The task is to find, among 13 crystals of three elements, a crystal whose density is 5.883 g/cm³ within 0.400 g/cm³. I run LDA in GPAW 26.7.0 for one candidate after another. I list the known mean atomic mass for each candidate here.

```
candidate  structure  mean atomic mass (u)
SiSn2Pb        P-4m2                118.18
Al6SbAs5        P3m1                 54.86
Ir4Si3Ge          R3                115.72
Ni4SiGe3          Pm                 60.09
GaAgSe2        I-42d                 83.88
NaLi2Sb      Heusler                 39.66
TiIn3N4        Pm-3m                 56.04
TiAlCu          I4mm                 46.13
SiGe3Sn2        P3m1                 80.57
ZrHfGe2       P4/mmm                103.74
TaCo2Ru       P4/mmm                 99.97
TiMoGe2        P-6m2                 72.27
ScAgGe         P-62m                 75.15
```

I choose the candidates using a trend from earlier results: among crystals of three elements, the density is mostly higher where the mean atomic mass is higher.

For Ni4SiGe3, the first candidate, I get a density of 8.019 g/cm³. Since the value is too high, I move to TiAlCu, whose mean atomic mass is lower at 46.13 u. The result is 5.613 g/cm³. That fits 5.883 g/cm³ within the tolerance, and the search ends after two runs.